Here we search 10 crystals of space group Pmm2 that contain tantalum for a density of states near the Fermi level of 0.97 states/eV per atom within 0.01 states/eV per atom. We run PBEsol calculations in VASP 6.6.1, one candidate after the other.

For each candidate, the mean nearest-neighbour distance is known from previous calculations. We list these values first.

| candidate | mean nearest-neighbour distance (Å) |
|---|---|
| Mg2ScTa | 2.901 |
| Ti2Ta2Si3Ge | 2.575 |
| ZrTaGe2 | 2.775 |
| TaRuPb2O6 | 2.084 |
| TaNbGe2 | 2.707 |
| TaMoCN | 2.184 |
| TaWN2 | 2.195 |
| TaWAs2 | 2.568 |
| TiTaGe2 | 2.706 |
| TiTa2MoSi4 | 2.587 |

Among crystals of space group Pmm2 that contain tantalum, a larger mean nearest-neighbour distance has mostly gone with a higher density of states near the Fermi level in earlier results. This tells us where to look first.

1. The first candidate is TiTaGe2, and its density of states near the Fermi level comes out as 0.45 states/eV per atom.
2. The result is below the target, so the next candidate should have a larger mean nearest-neighbour distance. We take ZrTaGe2, whose mean nearest-neighbour distance is 2.775 Å, and get 0.48 states/eV per atom.
3. Too low. We therefore choose Mg2ScTa, with a larger mean nearest-neighbour distance of 2.901 Å, and obtain 0.97 states/eV per atom.

That is within the tolerance, so this crystal is the one we wanted.